The question here is which of 16 crystals that contain potassium has an entropy at 298 K of 39.64 J/(K·mol of atoms) to within 0.80 J/(K·mol of atoms). We calculate the entropy at 298 K candidate by candidate with PBEsol, using VASP. Below, the candidates are listed together with their known mean atomic mass.

```
candidate             mean atomic mass (u)
RbKBr2 (P4/mmm)                       71.1
K2HCl (P4/mmm)                        28.7
K2Te (antifluorite)                   68.6
RbKTe (half-Heusler)                  84.1
K4BrCl3 (Pm-3m)                       42.8
K3NaMg4Sb4 (I4mm)                     60.4
K2AuP (Cmcm)                          76.5
K4H3Cl (Pm-3m)                        24.4
K4SeS (P4/mmm)                        44.6
KLiSe (P4/nmm)                        41.7
K4CdP2 (R-3m)                         47.2
Cs2KLa3S6 (C2/m)                      76.2
K4HF3 (Pm-3m)                         26.8
KLiS (P4/nmm)                         26.0
K2NiCl4 (P4/mmm)                      39.8
KLaTe2 (R-3m)                        108.3
```

Earlier results for crystals that contain potassium show that those with a higher mean atomic mass mostly have a higher entropy at 298 K, and we use this to guide the choice among them.

We begin with RbKBr2, whose entropy at 298 K comes out at 51.57 J/(K·mol of atoms).

Since the value is too high, the next candidate should have a lower mean atomic mass. We chose K2HCl, with 28.7 u, and found 35.85 J/(K·mol of atoms).

Following a straight line through the previous two results, the target lies at a mean atomic mass of about 38.9 u. We therefore take K2NiCl4, whose mean atomic mass of 39.8 u is closest among the rest, and obtain 37.38 J/(K·mol of atoms).

A linear estimate from the two latest results points to a mean atomic mass around 56.2 u, and K3NaMg4Sb4 (60.4 u) is the nearest candidate still left. It gives 39.32 J/(K·mol of atoms).

That result lies within the tolerance, which makes this crystal the one sought. The search took four runs in total.